**A search among crystals of space group Cmcm that contain oxygen for a prescribed mean nearest-neighbour distance**

The aim is to identify, from 13 crystals of space group Cmcm that contain oxygen, a crystal whose mean nearest-neighbour distance equals 1.82 Å with a tolerance of 0.02 Å. Candidates are calculated one after another with r2SCAN in VASP. Each candidate is listed below together with its mean atomic mass, which is known beforehand.

```
candidate  mean atomic mass (u)
VZnO3                        33
NaHO                         13
Ga2O3                        37
CsAgO                        86
K2SiO3                       26
BaNiO2                       57
TaVO5                        45
CdSO4                        35
CoHO2                        23
TaFeO4                       50
VGaO4                        31
MgSnO3                       38
CrSbO4                       40
```

In the case of crystals of space group Cmcm that contain oxygen, earlier work shows that a higher mean atomic mass is largely associated with a larger mean nearest-neighbour distance, and the search is steered accordingly.

The first candidate, NaHO, gives a mean nearest-neighbour distance of 1.40 Å. Since the result lies below the target, the next candidate should have a higher mean atomic mass. The choice is TaVO5 (45 u), giving 1.81 Å. The target is reproduced within the tolerance, and this crystal is accordingly selected.